### Reaching a wanted density in Sc2GaN3 (P-3m1) by adjusting the biaxial strain in the (0001) plane

For Sc2GaN3 (P-3m1), we look for the biaxial strain in the (0001) plane that brings the density to 5.333 g/cm³, allowing a deviation of 0.020 g/cm³, and we do so by running PBEsol calculations in the unnamed code. The only settings at which we can run the calculation are -1.2, 0, +1.2 and +2.4 %.

We begin at 0 %, where the calculation yields 5.288 g/cm³. So far the result is too low. Physics tells us that stretching a crystal usually lowers its density, and following that hint we move to -1.2 %, where the value comes out at 5.386 g/cm³. The target of 5.333 g/cm³ falls between the results for -1.2 % and 0 %, two adjacent settings, and neither is close enough to count. We therefore report the closer one, 0 %, with 5.288 g/cm³, and note that a linear estimate puts the target at about -0.6 %.